A crystal with a maximum zone-centre phonon frequency without LO shift of 796 cm⁻¹, within 30 cm⁻¹, is sought among 8 crystals that contain tin. One candidate at a time is calculated with MS2 in VASP 6.6.1. Previous calculations give the mean nearest-neighbour distance of all candidates. They are shown in the following table.

| candidate | structure | mean nearest-neighbour distance (Å) |
|---|---|---|
| SnPbTe2 | R-3m | 3.1629 |
| HfSnO4 | Cmmm | 2.0703 |
| SnO2 | rutile | 2.0624 |
| Mg2Sn | antifluorite | 2.9306 |
| GeSnO4 | Cmmm | 1.9353 |
| SnPbSe2 | R-3m | 3.0055 |
| SnSe | rock salt | 2.9866 |
| GeSn | zinc blende | 2.6494 |

The choice of candidates is guided by earlier results for crystals that contain tin. In these, the maximum zone-centre phonon frequency without LO shift is mostly lower when the mean nearest-neighbour distance is larger. For SnSe, the first candidate, the maximum zone-centre phonon frequency without LO shift is 69 cm⁻¹. This result is too low, so the next candidate should have a smaller mean nearest-neighbour distance. It is GeSnO4, with a mean nearest-neighbour distance of 1.9353 Å, and gives 801 cm⁻¹. This value is within the tolerance. The search ends with this crystal, after two runs.